# Finding the biaxial strain in the (001) plane that gives Mo (bcc) the wanted Fermi velocity

At what biaxial strain in the (001) plane does the Fermi velocity of Mo (bcc) come to 8.20 ×10⁵ m/s, within 0.02 ×10⁵ m/s? This is settled by calculations with the unnamed code using r2SCAN. Because runs can be performed only at -1.6, -0.8, 0, +0.8 and +1.6 %, the discussion that follows is confined to these settings.

At -1.6 %, the initial calculation yields 8.42 ×10⁵ m/s. A value that is too high at the very end of the range leaves only the settings on one side to be tried, and the search accordingly moved to -0.8 %, where the result was 8.36 ×10⁵ m/s. A straight line through the last two runs reaches the target at about +1.33 %, and the nearest available setting, +1.6 %, gives 8.10 ×10⁵ m/s. On a linear estimate the target lies at about +0.68 %, and at +0.8 %, the nearest setting available, one obtains 8.19 ×10⁵ m/s. This value is within the tolerance of the target, so no further runs were needed, and the search was complete after four runs.